Setting the electron affinity of SiGe (Pmma) by variation of thickness of a hydrogen-capped film with (001) faces

Using HSE06@PBE in GPAW, runs on SiGe (Pmma) are made at several values of thickness of a hydrogen-capped film with (001) faces until the electron affinity comes to 3.34 eV, within 0.03 eV. The geometries were not relaxed in these calculations but taken from an earlier relaxation with LDA. Calculations could be carried out only at the following settings: 5.5, 11, 16.5 and 22 Å.

A first calculation was made at 5.5 Å. It gave 3.02 eV. Since the first run already sat at the end of the range and fell short of the target, the only settings left to test are on the opposite side. Setting 16.5 Å was taken next and gave 3.51 eV.

With the target between the values at 5.5 Å and 16.5 Å, the intermediate setting 11 Å was tried. It gave 3.36 eV. This result falls within the accepted tolerance around the target of 3.34 eV. No further setting was tested.